Our goal is a density of 5.770 g/cm³ for InSe (R3m), within 0.030 g/cm³, and the setting we can change is the pressure. We find it by running PBE+D3(BJ) calculations in VASP 6.6.1. Only the following settings are open to us for calculations: 0, 1.5, 3 and 4.5 GPa. Any answer must come from one of these.

We begin at 4.5 GPa. This first run gives 6.147 g/cm³. Let us use what we know from physics. The current value is too high, and pressure raises the density. That points us toward 3 GPa, and the calculation gives 5.965 g/cm³. If we draw a straight line through the last two results, it meets the target at roughly 1.4 GPa. We take the closest available setting, 1.5 GPa, and get 5.756 g/cm³. This is within the tolerance, so we stop. In total the search needed three runs.